The question was at which biaxial strain in the (11-20) plane the volume per atom of Mg2Zn3CdO6 (P3m1) reached 10.669 Å³, within 0.020 Å³. We answered it with MACE-MPA-0 calculations in MACE. The answer had to come from runs at -1, 0, +1 and +2 %. Those were the only settings allowed.

First we tried +2 %. That gave 10.793 Å³. We had a value that was too high. The physics was clear: stretching a crystal usually gives it more volume. So 0 % came next. Its result was 10.535 Å³. From the last two runs, a straight line gave about +1.0 %. We took +1 %, the closest available. It gave 10.661 Å³. That met the tolerance. The search was over after three runs.